## Screening crystals that contain boron by minimum direct gap

The aim is to find, among 11 crystals that contain boron, a crystal whose minimum direct gap comes to 1.72 eV within 0.10 eV. The minimum direct gap of one candidate at a time is calculated with HSE06 in VASP 6.6.1. The geometries come from an earlier relaxation with r2SCAN+rVV10 and were kept as they were for the present calculations. The known mean atomic masses of the candidates are given in the table that follows.

| candidate | structure | mean atomic mass (u) |
|---|---|---|
| GaBPN | Pmm2 | 31.38 |
| B3PN2 | R32 | 15.24 |
| AlB2N3 | P-6m2 | 15.10 |
| AlBPN | Pmm2 | 20.69 |
| InBN2 | P-6m2 | 38.41 |
| B3AsN2 | R32 | 22.56 |
| Al2B2PN3 | P-6m2 | 18.57 |
| GaB2N3 | Cmcm | 22.23 |
| B4PN3 | Amm2 | 14.53 |
| B3SbN2 | R32 | 30.37 |
| BN | P6_3/mmc | 12.41 |

Among crystals that contain boron, earlier results indicate that a higher mean atomic mass mostly goes with a smaller minimum direct gap, so the search was steered by the mean atomic mass of each candidate. For BN, the first crystal tried, the result is 6.03 eV. That result is too high, so the next candidate is a crystal with a higher mean atomic mass: GaBPN, whose mean atomic mass is 31.38 u. It gives 0.76 eV. A linear estimate from the last two results suggests a mean atomic mass of about 27.92 u. Among the crystals not yet calculated, B3SbN2 is the closest, at 30.37 u, and its result is 1.73 eV. This crystal is the one that was looked for, and the search stopped here.